# Screening films that contain phosphorus for a target work function

Sought among 9 films that contain phosphorus: a work function of 4.91 eV, within 0.05 eV. Candidates are calculated one at a time with r2SCAN in the unnamed plane-wave code.

The mean nearest-neighbour distance of the candidates, from earlier calculations:

\begin{tabular}{lrrr}
\hline
candidate & crystal structure & film & mean nearest-neighbour distance (Å) \\
\hline
NbPSe(100) & Immm & 8.6 Å & 2.46 \\
LaIrP(110) & I4\_1md & 5.8 Å & 2.51 \\
NbP(110) & I4\_1md & 4.7 Å & 2.49 \\
Sr2SnBiP2(110) & P4mm & 9.4 Å & 2.68 \\
TaAsP(010) & C2/m & 6.7 Å & 2.42 \\
IrGeP(110) & Pmn2\_1 & 10.1 Å & 2.33 \\
Au2PbP2(110) & Cmcm & 12.7 Å & 2.40 \\
In2SbP(11-20) & – & 8 Å, P at the surface & 2.71 \\
TaNb2P3(11-20) & P-6m2 & 10.0 Å & 2.49 \\
\hline
\end{tabular}

Among films that contain phosphorus, those with a larger mean nearest-neighbour distance have mostly had a smaller work function in earlier results, which guides the search.

The first candidate, Sr2SnBiP2(110), gives 3.65 eV. Since the target is undershot, the next candidate is TaAsP(010), whose mean nearest-neighbour distance is smaller at 2.42 Å, and it returns 4.71 eV. Linear estimate for mean nearest-neighbour distance: about 2.37 Å. Next Au2PbP2(110), the nearest remaining at 2.40 Å: 4.59 eV. Contrary to the rule of thumb, Au2PbP2(110) moved the result away from the target. Something besides mean nearest-neighbour distance matters here. The search goes on. Since the result falls short, the next pick has a smaller mean nearest-neighbour distance: IrGeP(110) at 2.33 Å, yielding 4.91 eV. Close enough to 4.91 eV, so this is the crystal sought.